**Search of crystals that contain aluminium for a specified value of minimum direct gap**

This section describes a search among 13 crystals that contain aluminium for one whose minimum direct gap equals 1.02 eV, within 0.09 eV. Each candidate is calculated individually with PBEsol in FLEUR. The crystal structures used in these calculations had previously been relaxed with r2SCAN. For all candidates, the mean atomic mass is available in advance. The values are as follows.

\begin{tabular}{lrr}
\hline
candidate & structure & mean atomic mass (u) \\
\hline
AlBP2 & R3m & 24.93 \\
HfAl2PbO6 & P4/mmm & 53.56 \\
Zn2AlGa3O8 & R-3m & 35.35 \\
AlSb & wurtzite & 74.37 \\
AlSb & P4\_2/mnm & 74.37 \\
Al2SbAs & P3m1 & 62.66 \\
CaAlAsO & P6\_3mc & 39.50 \\
Sc2AlIn2N5 & R-3m & 41.66 \\
YAlO3 & P6\_3/mmc & 32.78 \\
GaAlN2 & Pca2\_1 & 31.18 \\
Zn2AlAuTe4 & I-42m & 108.14 \\
YAlInN3 & Imm2 & 45.45 \\
HfAlAu & half-Heusler & 134.15 \\
\hline
\end{tabular}

In earlier results for crystals that contain aluminium, those with a higher mean atomic mass have mostly shown a smaller minimum direct gap. The search makes use of this relation when selecting candidates. For YAlO3, the first crystal considered, the calculation gives 3.93 eV. The value lies above the target. The search therefore moves to HfAlAu, whose mean atomic mass of 134.15 u is higher, and obtains 0.67 eV. As the result is too low, a candidate with a lower mean atomic mass is taken next. For AlSb (wurtzite) (74.37 u), the calculation gives 0.95 eV. The value agrees with the target of 1.02 eV within the tolerance, so this crystal is the one being looked for.